Goal: find the pressure at which the lattice parameter c of Zr4GeO10 (I4/mmm) is 24.82 Å, give or take 0.02 Å. The calculations are done with r2SCAN+rVV10 in VASP 6.6.1. Only a fixed set of settings is available for runs, namely 0, 4, 8, 12 and 16 GPa.

Starting at 16 GPa, we get 24.73 Å. Given that pressure usually shortens the lattice parameters, and with the last value too low, the search moves on to 12 GPa. That run gives 24.83 Å. The target of 24.82 Å is met within the tolerance, and the search ends here. Interpolating between the runs, we would expect exactly 24.82 Å at about 12.40 GPa.